Question: at what biaxial strain in the (001) plane does the band gap of InP (zinc blende) reach 1.07 eV, within 0.01 eV? I answered this with G0W0@LDA calculations in ABINIT. Before these calculations, all crystal structures were relaxed with PBEsol. The setting can only take the values -0.75, 0, +0.75 and +1.5 %.

At 0 % the result is 1.24 eV. The value is above target. To find the direction, a second run at +0.75 % gives 1.16 eV.

A straight line through the last two runs hits the target at about +1.59 %. The nearest available setting is +1.5 %, which gives 1.07 eV. That is close enough to 1.07 eV to be within the tolerance, so no further runs are needed.